**SiO2 (P6_3/mmc): solving for the share of Si replaced by Ti at a given band gap**

We want the share of Si replaced by Ti at which SiO2 (P6_3/mmc) has a band gap of 6.44 eV, to within 0.10 eV. The runs use G0W0@HSE06 in VASP. All structures were first relaxed with HSE06. The calculations here then started from them. The available settings are 0, 25, 50, 75 and 100 %. There are no runs at any other setting.

First run, at 75 %: 6.75 eV.

That is too high, and one run does not tell us which way to go. So a second run at 50 %: it gives 7.74 eV.

The result moved away from the target. So we try 100 % instead, on the opposite side: 6.40 eV.

This lies within the tolerance of the target, and the search is done.